Among 15 crystals that contain oxygen, we seek one whose minimum direct gap is 10.010 eV, to within 0.300 eV. Each candidate is calculated in turn with GLLB-SC, using GPAW 26.7.0. The crystal structures used here had previously been relaxed with PBEsol. Each candidate's mean atomic mass is known already, and the table below lists it.

```
candidate   structure  mean atomic mass (u)
TaVO5            I4mm                    45
SiO2            Fd-3m                    20
Ta3NbO10           Pm                    57
BaCaTi2O6      P4/mmm                    37
Sr2ZrSnO6        P4/m                    48
ZrTiSn2O6      P4/mmm                    47
K3NbO8          I-42m                    28
CsBe2BO3F2        R32                    28
CaHfAl2O6         R32                    37
RbAuO2           Cmcm                    79
ZrSnO4          I-4m2                    46
Al2O3            R-3c                    20
Sc3GaO6            R3                    30
CaTi2PbO6      P4/mmm                    44
NaTaO3            R-3                    50
```

Since earlier results for crystals that contain oxygen show that a higher mean atomic mass mostly accompanies a smaller minimum direct gap, we let the mean atomic mass guide the choice.

1. The first calculation, for Ta3NbO10, yields a minimum direct gap of 4.880 eV.
2. As the result is too low, we proceed to K3NbO8, whose mean atomic mass of 28 u is lower. The calculation gives 5.509 eV.
3. The value lies below the target, which points to a crystal with a lower mean atomic mass. For SiO2, with 20 u, the result is 10.041 eV.

For SiO2 we obtain 10.041 eV, which satisfies the condition. This concludes the search after three runs.